To find which of 15 crystals that contain rhenium reaches a maximum zone-centre phonon frequency without LO shift of 900.1 cm⁻¹ within 20.0 cm⁻¹, the candidates are calculated one after another with SevenNet 0.13.0 at the SevenNet-0 level.

The table below gives the mean atomic mass of each candidate, which is known beforehand.

| candidate | structure | mean atomic mass (u) |
|---|---|---|
| Fe8ReW3 | P3m1 | 99 |
| ScRe6Sn6 | P6/mmm | 144 |
| NbRe2Mo | C2/m | 140 |
| ZrHfRe2W2 | Imm2 | 168 |
| Ba2CoReO6 | Fm-3m | 62 |
| OsRe2B2 | P4/mbm | 117 |
| YRu2ReSi2 | Cmmm | 89 |
| Re2MoTeO12 | P4mm | 49 |
| TiRe7 | P2/m | 169 |
| TiReGe | P-62m | 102 |
| Re2SiGe | P2_1 | 118 |
| PtRuRe2Si2 | Pmn2_1 | 121 |
| ZrHfRe2Si2 | P-62m | 116 |
| ReO3 | ReO3 type | 59 |
| ReTeS | F-43m | 115 |

Earlier results for crystals that contain rhenium show that those with a higher mean atomic mass mostly have a lower maximum zone-centre phonon frequency without LO shift, and this trend guided the choice of candidates. Beginning with OsRe2B2, one obtains a maximum zone-centre phonon frequency without LO shift of 578.7 cm⁻¹. Too low a result leads next to ReO3, whose mean atomic mass of 59 u is lower, and the calculation gives 596.0 cm⁻¹. Since the target is undershot, the next candidate is Re2MoTeO12, whose mean atomic mass is lower at 49 u, and it returns 896.9 cm⁻¹. This crystal is therefore the one that was sought, and the search ended there.